**Finding the biaxial strain in the (100) plane that gives Ba2Li2Cd3Sn3 (Cm) a chosen volume per atom**

For Ba2Li2Cd3Sn3 (Cm), I searched for the biaxial strain in the (100) plane that gives a volume per atom of 26.10 Å³ within 0.03 Å³, using calculations with PET-OMAD-S in UPET. I could only run the calculations at -2.25, -1.5, -0.75 and 0 %.

I began with a run at 0 %, which gave 26.46 Å³. Because stretching a crystal usually gives it more volume, and my value was too high, I tried -0.75 % next and obtained 26.28 Å³.

A straight line through the last two runs reaches the target at about -1.50 %. The nearest setting I could use was -1.5 %, and it gave 26.08 Å³. Since this lies within the tolerance, I took it as the final result and stopped.